Which biaxial strain in the (0001) plane brings the density of In4SbAs3 (P3m1) to 5.31 g/cm³, within 0.01 g/cm³? Calculations with PBE in CP2K can answer this. Calculations can only be run at the following settings: -1.6, -0.8, 0, +0.8 and +1.6 %.

At +1.6 %, the calculation gives 5.17 g/cm³. At this point the result is too low. It is known that stretching a crystal usually lowers its density, so the search moves to +0.8 %. This gives 5.23 g/cm³. A straight line through the last two runs reaches the target at about -0.27 %. The nearest available setting is 0 %, which gave 5.29 g/cm³. That moved toward the target without reaching it. Continuing in the same direction to -0.8 % gave 5.35 g/cm³. Neither -0.8 % nor 0 % gives a result within the tolerance, although the target of 5.31 g/cm³ lies between their results and the two are neighbouring settings. The search therefore ends with no match. The better of the two is 0 %, at 5.29 g/cm³, and a straight line between the results would meet the target near -0.27 %.